Using PBE in the unnamed plane-wave code, we look for the biaxial strain in the (010) plane at which the volume per atom of Au2PbP2 (Cmcm) comes to 21.160 Å³, with a tolerance of 0.050 Å³. The calculations are possible at -1.5, -0.75, 0, +0.75 and +1.5 % and at no other setting.

The first run, at +0.75 %, gives 21.917 Å³. So far the result is too high. We know that stretching a crystal usually gives it more volume. This points to -0.75 %, which yields 21.429 Å³.

Drawing a straight line through the last two results, we place the target at about -1.58 %. At -1.5 %, the nearest setting we can use, the result is 21.190 Å³. The search stops here, with three runs in total, because this value matches 21.160 Å³ closely enough.